### The mean nearest-neighbour distance of AlGaWO6 (P-42_1m) as a function of the biaxial strain in the (001) plane

Calculations with SevenNet 0.13.0, using SevenNet-0+D3(BJ), are employed to determine the biaxial strain in the (001) plane at which the mean nearest-neighbour distance of AlGaWO6 (P-42_1m) equals 1.9141 Å to within 0.0004 Å. Calculations are, however, available only at -1, -0.5, 0, +0.5 and +1 %, so the answer must be drawn from these settings alone.

Starting at 0 %, one obtains 1.9201 Å. It is known that stretching a crystal usually moves its atoms apart. As the result obtained so far is too high, the search moves accordingly to −0.5 %, where the value is 1.9183 Å. The change was in the right sense but too small, and −1 %, beyond the last setting, is tried next. This yields 1.9143 Å. With the target met to within the tolerance, nothing further is required.